Sought here is a crystal among 14 phosphorus-doped crystals with a substitution energy of 4.795 eV, within 0.300 eV. Values come from PBEsol in VASP 6.6.1, one candidate at a time.

Earlier calculations give the change in volume per atom of each candidate:

| candidate | crystal structure | defect | change in volume (%) |
|---|---|---|---|
| AgBiTe2 | R-3m | P-doped, cell of 28 atoms | -2.095 |
| ZnS | wurtzite | P-doped, cell of 36 atoms | 0.116 |
| Zr3TiN4 | P4/mmm | P-doped, cell of 32 atoms | 3.487 |
| MgZnCdO3 | P3m1 | P-doped, cell of 24 atoms | 5.260 |
| Ga3AlN4 | P3m1 | P-doped, cell of 32 atoms | 4.286 |
| Y3Si2I | P-3m1 | P-doped, cell of 24 atoms | -0.625 |
| Hf2SN2 | P6_3/mmc | P-doped, cell of 30 atoms | 0.198 |
| TaNbC2 | Pmm2 | P-doped, cell of 32 atoms | 2.596 |
| AuSb2 | Pa-3 | P-doped, cell of 24 atoms | -1.958 |
| C | I4_1/amd | P-doped, −1% biaxial strain in the (001) plane, cell of 32 atoms | 2.554 |
| Ca3CdO4 | Cmmm | P-doped, cell of 32 atoms | 4.688 |
| Zr2HfCN2 | P-3m1 | P-doped, cell of 24 atoms | 3.395 |
| Hf3Al2WC2 | P3m1 | P-doped, cell of 32 atoms | 2.864 |
| K3SbSe4 | R3c | P-doped, cell of 32 atoms | -0.394 |

Earlier results for phosphorus-doped crystals show that those with a larger change in volume per atom mostly have a higher substitution energy. This guides the choice.

With P-doped Zr3TiN4 as the starting point, the result is 3.788 eV. Too low. Turning to a larger change in volume per atom, the next candidate is P-doped Ga3AlN4 (4.286 %), which gives 3.157 eV. The result for P-doped Ga3AlN4 moved away from the target, against the rule of thumb, so change in volume per atom is not all that counts. The search goes on. With the value too low, P-doped MgZnCdO3 is tried next for its larger change in volume per atom of 5.260 %. Result: 4.733 eV. The search ends here, after three runs: this crystal meets the target, 4.795 eV.